Calculations with MACE-MPA-0 in MACE 0.3.16 are used to find a suitable biaxial strain in the (010) plane for NbVN2 (Pmma). The target is a mean nearest-neighbour distance of 2.137 Å. The tolerance is 0.001 Å. Calculations are restricted to the settings 0, +0.5, +1 and +1.5 %.

The first run is at +0.5 %. It gives 2.128 Å.
The current value is too low. It is known that stretching a crystal usually moves its atoms apart. The search therefore moves to +1.5 %, which gives 2.137 Å.
The target of 2.137 Å is reached within the tolerance. The search stops after two runs.